Out of 9 films with (100) faces that contain arsenic, we wanted the one whose work function is 4.89 eV, give or take 0.02 eV. Each candidate was calculated in turn with PBEsol, using VASP.

We already have the mean nearest-neighbour distance of each candidate from previous calculations. They are:

```
candidate	crystal structure	film	mean nearest-neighbour distance (Å)
Cr2SbAs(100)	Pmn2_1	7.3 Å	2.4943
Bi3SbAs2(100)	–	11 Å, Sb at the surface	2.7714
In2WMoAs2(100)	C2/m	18.7 Å	2.6513
In2AgAsSe2(100)	I-4m2	8.5 Å	2.5793
Nb3Si3SnAs2(100)	–	10 Å, Sn at the surface	2.5814
CsZr2As2(100)	I4/mmm	6.8 Å	2.8567
NbSiAs(100)	P4/nmm	3.5 Å	2.5054
CaMnFeAs2(100)	I-4m2	3.8 Å	2.4424
MnAs(100)	Pnma	8.1 Å	2.4064
```

For films with (100) faces that contain arsenic, earlier results suggest a trend: the mean nearest-neighbour distance and the work function tend to move in opposite directions, so those with a larger mean nearest-neighbour distance mostly have a smaller work function. This guides which one to pick. The search begins with In2WMoAs2(100). Its work function is 4.11 eV. The value is too low. Going to a smaller mean nearest-neighbour distance leads to MnAs(100) at 2.4064 Å, which gives 4.88 eV. That is close enough to 4.89 eV, so the search stops with this crystal.